**Adjusting the biaxial strain in the (0001) plane to reach a target strain normal to the plane in Hf3N2 (R-3m)**

Using r2SCAN in the unnamed code, I searched for the biaxial strain in the (0001) plane at which the strain normal to the plane of Hf3N2 (R-3m) equals -0.51 %, within a tolerance of 0.10 %. Please keep in mind that the runs are restricted to -2, -1, +1 and +2 %.

A first run at -2 % gave a value of 1.22 %.

It is known that a crystal that is stretched in a plane usually gets thinner across it. As the value was too high, the next run used -1 %, and the result was 0.61 %.

A linear estimate based on the last two runs gives about +0.8 %, so I took the nearest available setting, +1 %. It gave -0.58 %.

With this result the target is met within the tolerance, after three runs.

The runs described above are listed below in the order in which they were made.

```
strain (%)  normal strain (%)
-2                       1.22
-1                       0.61
1                       -0.58
```